### Which of the single layers has the wanted work function

To find a crystal with a work function of 5.44 eV, within 0.04 eV, among 10 single layers, we calculate the work function of the candidates one by one, with PBEsol in VASP 6.6.1.

The table below gives the mean nearest-neighbour distance of the candidates, as found in earlier calculations.

<table>
<tr><th>candidate</th><th>mean nearest-neighbour distance (Å)</th></tr>
<tr><td>ZrReS4</td><td>2.4118</td></tr>
<tr><td>Ta4BiSb3Se16</td><td>2.6143</td></tr>
<tr><td>TiMo2S6</td><td>2.3799</td></tr>
<tr><td>HfTe5</td><td>2.8785</td></tr>
<tr><td>NbNiSe4</td><td>2.4874</td></tr>
<tr><td>Hf2TeSe3</td><td>2.6816</td></tr>
<tr><td>HfNbS4</td><td>2.4776</td></tr>
<tr><td>CuMoTeO6</td><td>1.8566</td></tr>
<tr><td>Ga2SnTe4</td><td>2.8446</td></tr>
<tr><td>ZrHfTi2TeSe7</td><td>2.5864</td></tr>
</table>

For single layers, earlier results suggest that where the mean nearest-neighbour distance is larger, the work function is mostly smaller. That points us toward the next candidate. We start with ZrHfTi2TeSe7, which gives 5.23 eV. The result falls short of the target. Next comes NbNiSe4, with a smaller mean nearest-neighbour distance of 2.4874 Å, and it gives 5.12 eV. NbNiSe4 did not behave as the rule of thumb predicts, since its result moved away from the target. So the mean nearest-neighbour distance is not everything, and we continue. We are below the target, so we move to a smaller mean nearest-neighbour distance and take TiMo2S6 (2.3799 Å). The result is 5.74 eV. If we draw a straight line through the last two results, the target falls at a mean nearest-neighbour distance of roughly 2.4319 Å. The closest candidate left is ZrReS4, at 2.4118 Å, which yields 5.87 eV. With ZrReS4, the value went the wrong way despite the rule of thumb. Evidently the mean nearest-neighbour distance is not the only factor, and the search goes on. We are above the target, so we move to a larger mean nearest-neighbour distance and take HfNbS4 (2.4776 Å). The result is 5.46 eV. The search is complete after five runs, since this crystal meets the requirement.